Search over pressure for a wanted volume per atom in MgZn2SeS2 (P3m1)

Which pressure brings the volume per atom of MgZn2SeS2 (P3m1) to 21.251 Å³ within 0.060 Å³? PBE runs in GPAW decide it. Settings other than 0, 1, 2, 3 and 4 GPa cannot be run.

Run 1, at 0 GPa, gives 22.253 Å³. The result so far is too high, and pressure lowers the volume per atom. 2 GPa is therefore next and gives 21.572 Å³. A straight line through the last two runs reaches the target near 2.9 GPa. The nearest available setting is 3 GPa, which gives 21.268 Å³. That meets the target of 21.251 Å³ within tolerance after three runs. Search complete.